For CaSn2PbO6 (P4/mmm), we search for the pressure that gives a lattice parameter a of 4.0140 Å, with a tolerance of 0.0070 Å. The calculations use PET-OMat-S in UPET 0.3.1. You can pick from 0, 5, 10, 15 and 20 GPa, and no other settings are possible for the runs.

At 0 GPa, our first calculation gives 4.0968 Å.

It helps to remember that pressure usually shortens the lattice parameters. Our value is too high, so 10 GPa is the next setting on the right side, and it gives 4.0162 Å. This is within the tolerance of the target, so the search stops here.